Locating the thickness of a film with (001) faces at which HfO2 (P2_1/c) reaches a target electron affinity

HfO2 (P2_1/c): the thickness of a film with (001) faces is sought at which the electron affinity equals 3.043 eV within 0.002 eV. Runs use PBE in CP2K. The available settings are limited to 5.3, 7.9, 10.6 and 13.2 Å.

The search begins at 5.3 Å, with a result of 2.946 eV.

The first run used the setting at one end of the range, and its value came out too low. That leaves only the settings on one side, so 10.6 Å is tried next. It gives 3.043 eV. The target was 3.043 eV. This result is within tolerance, and the search stops here.